**Search among crystals of the Cu3Au type for a specified heat capacity at 300 K**

Calculations with PET-OMAD-S in UPET 0.3.1 were performed for one candidate at a time, in order to identify among 9 crystals of the Cu3Au type one whose heat capacity at 300 K is 23.3 J/(K·mol of atoms), within 0.1 J/(K·mol of atoms). For all candidates, the mean atomic mass is known in advance, as listed below.

\begin{tabular}{lr}
\hline
candidate & mean atomic mass (u) \\
\hline
TaRu3 & 121 \\
PdRu3 & 102 \\
Ti3Al & 43 \\
AgAu3 & 175 \\
Ni3Sn & 74 \\
Pt3Sn & 176 \\
RhIr3 & 170 \\
Al3Rh & 46 \\
Pd3Sn & 109 \\
\hline
\end{tabular}

Among crystals of the Cu3Au type, a higher mean atomic mass has been found in earlier results to go mostly with a higher heat capacity at 300 K, and the choice of candidates was guided accordingly. A value of 24.1 J/(K·mol of atoms) was obtained for the first candidate, RhIr3. As the value exceeded the target, TaRu3, whose mean atomic mass is lower at 121 u, was calculated next and gave 24.0 J/(K·mol of atoms). Too high a result led to the choice of a crystal with a lower mean atomic mass, namely Ni3Sn (74 u), which yielded 23.9 J/(K·mol of atoms). This result is too high, so a candidate with a lower mean atomic mass was taken next: Ti3Al, with a mean atomic mass of 43 u. It gave 23.2 J/(K·mol of atoms). The search was accordingly concluded, this crystal being the one that was looked for.